### Search for a target shear modulus among crystals of space group P6_3/mmc

We search 11 crystals of space group P6_3/mmc for a shear modulus of 50 GPa, allowing a tolerance of 2 GPa. Each candidate is treated individually with GPAW at the PBE level. For each candidate, the formation energy has been determined in earlier calculations. These values are collected below.

| candidate | formation energy (eV/atom) |
|---|---|
| YN | −1.630 |
| Na3Sb | −0.441 |
| BaAuBi | −0.820 |
| TiAs | −0.924 |
| Na3P | −0.357 |
| SrReH9 | −0.255 |
| CaReH9 | −0.209 |
| NaNbS2 | −1.258 |
| Na2Te | −0.864 |
| AlInTe3 | −0.193 |
| Na3As | −0.421 |

For crystals of space group P6_3/mmc, prior data suggest that the formation energy and the shear modulus move in opposite directions: a higher formation energy mostly coincides with a lower shear modulus. This relation is used to guide the search. The initial candidate, Na2Te, returns a shear modulus of 6 GPa. The result being too low, the search proceeds to YN, whose formation energy of −1.630 eV/atom is lower. It returns 53 GPa. With the result too high, NaNbS2 is selected for its higher formation energy (−1.258 eV/atom). Its calculated value is 49 GPa. This identifies the crystal sought, and no further candidates need to be examined.